Which of 15 elemental crystals has a maximum zone-centre phonon frequency without LO shift of 352.9 cm⁻¹, within 20.0 cm⁻¹? To answer this, the maximum zone-centre phonon frequency without LO shift was calculated one candidate at a time using PBEsol in VASP.

The table below gives the volume per atom for each candidate, taken from earlier calculations.

| candidate | structure | volume per atom (Å³) |
|---|---|---|
| Se | P3_121 | 24.0 |
| Os | hcp | 13.9 |
| Ir | hcp | 14.1 |
| Ge | Ia-3 | 20.9 |
| Rh | R-3m | 13.5 |
| Si | C2/m | 20.8 |
| Ru | hcp | 13.3 |
| Rh | P6_3/mmc | 13.5 |
| Sn | P6_3/mmc | 34.9 |
| C | I4/mmm | 5.9 |
| Li | R-3m | 20.1 |
| Fe | hcp | 9.8 |
| Ag | P6/mmm | 17.0 |
| Sm | hcp | 34.4 |
| Be | hcp | 7.9 |

Previous results for elemental crystals reveal a tendency for a larger volume per atom to accompany a lower maximum zone-centre phonon frequency without LO shift, and the candidates were chosen with this in mind.

I started with Ru, and its maximum zone-centre phonon frequency without LO shift comes out as 267.4 cm⁻¹. The value is below the target, so the search moves to a candidate with a smaller volume per atom. This is Fe, whose volume per atom is 9.8 Å³, and it gives 340.9 cm⁻¹. Fe meets the target with 340.9 cm⁻¹, so the search ends after two runs.